Using VASP and PBEsol, we sought the strain along [001] under uniaxial stress at which the minimum direct gap of GaInN2 (P-4m2) comes to 0.22 eV, with a tolerance of 0.01 eV. The calculations are limited to -2.4, -1.2, 0, +1.2 and +2.4 %.

Starting at -1.2 %, we obtain 0.33 eV. The value is too high. With only one point, the direction is unclear, so we try 0 %, which gives 0.29 eV. From a straight line through the last two runs, the estimate is +2.1 %. The run at +2.4 %, nearest to it, gives 0.22 eV. The result is within tolerance, which ends the search after three runs.